## Search among single layers for a set work function

Target: a work function of 7.2 eV, within 0.1 eV, for one of 12 single layers. Calculations are done one at a time with r2SCAN in GPAW 26.7.0. Each candidate already has a calculated mean nearest-neighbour distance. These are:

```
candidate	mean nearest-neighbour distance (Å)
NbWTe4	2.7721
TaW2S6	2.4190
NbMoSe4	2.5523
ReMoTe4	2.6840
FeBr2	2.6190
TaWSe4	2.5509
NbMoS4	2.4255
MoSe2	2.5309
TaMoS4	2.4296
AgF2	2.0877
VMoS4	2.3657
Ga2Te2Se	2.7147
```

For single layers, earlier results link a larger mean nearest-neighbour distance with a smaller work function in most cases. Candidates are picked with this in mind.

Starting with TaMoS4, the work function comes out at 6.1 eV.

To bring the value up, AgF2 is chosen (mean nearest-neighbour distance 2.0877 Å, smaller). Result: 7.2 eV.

That matches. Search done after two runs.